The question here is which biaxial strain in the (001) plane brings the volume per atom of Ti2SiGeO8 (Imm2) to 9.352 Å³, within 0.020 Å³. I ran PBEsol in ABINIT to find it. The available runs cover -3, -2, -1 and 0 % and nothing in between.

At 0 % the result is 9.460 Å³. At this point the value was too high, and it is known that stretching a crystal usually gives it more volume. Following that, I tried -1 %, which gave 9.338 Å³. This lies close enough to the target of 9.352 Å³, and I stopped after two runs.